This section locates, by PBEsol calculations in Quantum ESPRESSO 7.5, the thickness of a film with (001) faces for which the electron affinity of TiO2 (Pnma) equals 3.97 eV within 0.01 eV. Calculations are available only at 4.5, 9, 13.5 and 18.1 Å.

Starting at 13.5 Å, we obtain 3.99 eV. Since the result exceeds the target and the direction of change is not yet known, a second run follows at 4.5 Å, yielding 4.18 eV. The last step moved in the wrong direction, so the next run is at 18.1 Å, on the other side. It gives 3.97 eV. This value falls within the tolerance, and no further runs are needed.

In order of execution, the runs are as follows.

```
thickness (Å)  electron affinity (eV)
13.5                             3.99
4.5                              4.18
18.1                             3.97
```